The biaxial strain in the (001) plane at which the density of LaNiSi (I4_1md) reaches 6.539 g/cm³, within 0.010 g/cm³, is sought by calculations with WC in SIESTA. Calculations are available for -4.5, -3, -1.5 and 0 % only.

A first run at 0 % gives 6.341 g/cm³. It is known that stretching a crystal usually lowers its density. As the current value is too low, -3 % is run next and gives 6.536 g/cm³. With 6.536 g/cm³ at -3 %, the target is reached, and the search is completed after two runs.